### Finding the right formation energy among crystals that contain phosphorus

Which of 13 crystals that contain phosphorus had a formation energy of -0.814 eV/atom, within 0.050 eV/atom? The formation energy was calculated for one candidate at a time with AM05 in SIESTA. Earlier calculations had already given the volume per atom of each candidate, as listed below.

```
candidate            volume per atom (Å³)
Ga5AsP4 (I-4m2)                      21.0
GeSnP2 (I-42d)                       22.2
Al4AsP3 (P-4m2)                      21.3
Al2Ga3As2P3 (R3m)                    21.6
NbP (WC type)                        15.6
GaPd5P (P4/mmm)                      14.4
Bi3P (Cm)                            30.2
TaPO (P2_1/c)                        13.9
Ga4SbAsP2 (Cm)                       23.2
In3SbP2 (P3m1)                       28.9
K4HgP2 (R-3m)                        35.1
Li3LaAsP (P3m1)                      18.3
Li2LaYCu4P4 (P-3m1)                  15.0
```

The choice of candidates drew on a pattern seen earlier in crystals that contain phosphorus: where the volume per atom was larger, the formation energy was mostly higher as well.

The search began with Ga5AsP4, which gave -0.383 eV/atom. Since the value was above the target, Li2LaYCu4P4 was tried next, with a smaller volume per atom of 15.0 Å³. The result was -0.834 eV/atom. This crystal met the target, and the search ended there.